At which pressure does the lattice parameter b of SiGeC (Ima2) reach 4.9468 Å, give or take 0.0100 Å? Calculations with PET-OMAD-S in UPET can answer that. Only 0, 3, 6 and 9 GPa are available as settings for the runs.

To begin with, a run at 0 GPa gives 5.1936 Å. Physics gives a clear hint here, since pressure usually shortens the lattice parameters. As the value so far is too high, the next step is 3 GPa, which yields 5.0959 Å. The result moved toward the target without reaching it. A run further on, at 9 GPa, gives 4.9402 Å. This is close enough to the target of 4.9468 Å, and the search stops.